The aim is a crystal with an effective hole mass of 0.4 mₑ, within 0.1 mₑ, chosen from 10 crystals of three elements. Candidates are calculated one by one with LDA in FLEUR MaX-R8.1. The crystal structures had been relaxed beforehand with a different method, PBEsol.

From earlier calculations I already know the band gap of each candidate:

| candidate | structure | band gap (eV) |
|---|---|---|
| NaLi5As2 | P3m1 | 0.80 |
| PtSn3S8 | R-3m | 0.80 |
| LuYO3 | P2_1/m | 4.08 |
| BaBrF | P4/nmm | 4.57 |
| Cs3I2Br | P4/mmm | 3.60 |
| Li4AsH | I4_1/a | 0.89 |
| LiBeSb | P4/nmm | 0.68 |
| Zr2SN2 | P-3m1 | 0.51 |
| ScInN2 | Pmmn | 1.67 |
| LuTaO4 | I-4m2 | 2.53 |

Earlier results tell me that, for crystals of three elements, the effective hole mass mostly follows the band gap. This guides which candidate I try next.

For BaBrF, the first candidate, I find 1.0 mₑ. Since the value lies above the target, I choose a crystal with a smaller band gap. This is Cs3I2Br (3.60 eV), which gives 1.0 mₑ. The result is too high. The next candidate should have a smaller band gap, so I take LuTaO4, with 2.53 eV, and obtain 2.5 mₑ. With LuTaO4 the value went the wrong way, contrary to the rule of thumb. Clearly the band gap does not decide everything, and the search continues. Since the value lies above the target, I choose a crystal with a smaller band gap. This is Zr2SN2 (0.51 eV), which gives 0.4 mₑ. That meets the target 0.4 mₑ within the tolerance, so the search ends with this crystal.